**A search among crystals of two elements for a given bulk modulus**

Which of 11 crystals of two elements has a bulk modulus of 52 GPa, within 5 GPa? To find out, we calculate the bulk modulus for one candidate after another with r2SCAN in VASP 6.6.1. Earlier calculations already give the volume per atom of each candidate, as listed in the table below.

| candidate | volume per atom (Å³) |
|---|---|
| HfSe (NiAs type) | 19.097 |
| CeSn3 (Cu3Au type) | 25.846 |
| Zr3Pd5 (P4/mmm) | 17.585 |
| AgCl (rock salt) | 21.273 |
| Hf2Co (I4/mcm) | 17.675 |
| HfSi (Cmcm) | 16.832 |
| InP (rock salt) | 20.731 |
| AgI (rock salt) | 28.696 |
| TaMo (Cmmm) | 16.747 |
| LuGa3 (Cu3Au type) | 18.130 |
| AgBr (rock salt) | 24.179 |

Earlier results for crystals of two elements show that those with a larger volume per atom mostly have a lower bulk modulus, and this guides which candidate to try next.

Starting with HfSi, the bulk modulus is 163 GPa. Because the result is too high, we choose AgBr next, whose volume per atom of 24.179 Å³ is larger. Its value is 46 GPa. Below target. A candidate with a smaller volume per atom is taken: AgCl, volume per atom = 21.273 Å³, giving 51 GPa. Since the result agrees with the target value, 52 GPa, within the tolerance, this is the crystal we wanted.